## Choice of a crystal with a prescribed band gap from crystals that contain magnesium

Which of 13 crystals that contain magnesium comes to a band gap of 2.051 eV, within 0.080 eV? Calculations with LDA (VWN) in FLEUR, made one candidate at a time, answer this. The crystal structures were relaxed beforehand with a different method, PBEsol. The candidates and their known mean atomic masses are as follows.

```
candidate                  mean atomic mass (u)
MgAg (CsCl type)                           66.1
RbMg2AsSe (I-4m2)                          57.6
Mg3Ag (P6_3/mmc)                           45.2
MgZnTe2 (R3m)                              86.2
MgTiO3 (cubic perovskite)                  24.0
LiMgPdSn (F-43m)                           64.1
MgZnCdO3 (P3m1)                            41.7
DyMg (CsCl type)                           93.4
Mg3Pd2 (P-3m1)                             57.2
CaMgGe (half-Heusler)                      45.7
LiMgPtSn (F-43m)                           86.3
MgB2C2 (P-3m1)                             14.0
MgZnO2 (R-3m)                              30.4
```

In earlier results for crystals that contain magnesium, those with a higher mean atomic mass mostly had a smaller band gap. I relied on this when choosing the next candidate.

1. A first calculation for DyMg gave 0.000 eV.
2. With the result too low, a lower mean atomic mass was called for, and MgZnCdO3 (41.7 u) came next, giving 1.088 eV.
3. As the result was below the target, the next candidate needed a lower mean atomic mass. MgB2C2, with 14.0 u, gave 2.042 eV.

That places the crystal within the tolerance, and the search among the candidates ended there.